The goal was to identify which of 13 crystals that contain aluminium has a formation energy of -2.395 eV/atom to within 0.100 eV/atom. For this purpose, the formation energy was calculated with PBE+U in VASP, one candidate after another. Each candidate's mean atomic mass was known beforehand and is given in the table below.

| candidate | mean atomic mass (u) |
|---|---|
| GdAlGa6Ag3 (R-3c) | 84.2 |
| Li3CrAl2O6 (P2_1/c) | 18.6 |
| EuAl10Fe2 (Cmcm) | 41.0 |
| Mn2AlGaO5 (P6_3/mmc) | 31.8 |
| Al2CdFe2O7 (C2/c) | 32.5 |
| Sr2VAl3O8 (P2_1) | 31.1 |
| Gd2Al3Fe14 (R-3m) | 62.0 |
| Mn2Al4O9 (Pbam) | 24.1 |
| V2AlInO8 (P-3m1) | 31.0 |
| Gd3Al2Pt4Ge2 (Cmcm) | 131.9 |
| Na2MnAlF7 (Imma) | 23.7 |
| Eu2HoAlCo8 (P6_3/mmc) | 80.6 |
| BaAlNiF7 (C2/c) | 35.6 |

Earlier results for crystals that contain aluminium show that those with a higher mean atomic mass mostly also have a higher formation energy, and this trend guided the choice among the candidates. The first candidate, Gd2Al3Fe14, gives a formation energy of -0.099 eV/atom. As the value lies above the target, the search continued with Li3CrAl2O6, which has a lower mean atomic mass of 18.6 u and gives -2.709 eV/atom. Going by a linear estimate through the last two results, the target lies at a mean atomic mass near 23.8 u. Among the remaining crystals, Na2MnAlF7 is closest with 23.7 u, and it gives -3.336 eV/atom. Contrary to the rule of thumb, the result for Na2MnAlF7 moved away from the target, indicating that the mean atomic mass is not the sole factor, and the search continued with the remaining candidates. As the value lies below the target, the search continued with EuAl10Fe2, which has a higher mean atomic mass of 41.0 u and gives -0.291 eV/atom. A straight line through the last two results puts the target at a mean atomic mass of about 29.0 u. Of the candidates left, V2AlInO8 comes nearest, with 31.0 u. It gives -2.420 eV/atom. This crystal is therefore the one sought, and the search ended after five runs.